**HfTaMoC3 (P-3m1): choosing the pressure to reach a given density**

To find the pressure that gives HfTaMoC3 (P-3m1) a density of 12.597 g/cm³ within 0.040 g/cm³, I ran a series of r2SCAN calculations with VASP. Only a fixed set of settings could be run, namely 0, 5, 10, 15 and 20 GPa.

The first run, at 0 GPa, gave 12.050 g/cm³. It is known that pressure raises the density. Because the current value was too low, this pointed to 10 GPa as the next setting, and the run there gave 12.423 g/cm³. According to a linear estimate, the target lies at about 14.7 GPa. The run at 15 GPa, as close to this as the settings allow, gave 12.597 g/cm³. This is within the tolerance, so the search ended there after three runs.